The minimum direct gap of InN (zinc blende) as a function of pressure

At which pressure does the minimum direct gap of InN (zinc blende) reach 0.605 eV, within 0.020 eV? We answered this with calculations using HSE06 in VASP 6.6.1. Calculations are available only at 0, 5, 10 and 15 GPa, so the answer is limited to these settings.

A first calculation at 0 GPa yields 0.539 eV. With the first run at an extreme setting giving too low a value, there was only one way to go, and 5 GPa was run next, giving 0.660 eV. The search ends without a match. The settings 0 GPa and 5 GPa are neighbours, and the target of 0.605 eV falls between their results, yet both miss the tolerance. The closest result, 0.660 eV, comes from 5 GPa. Interpolating linearly between the two suggests about 2.7 GPa.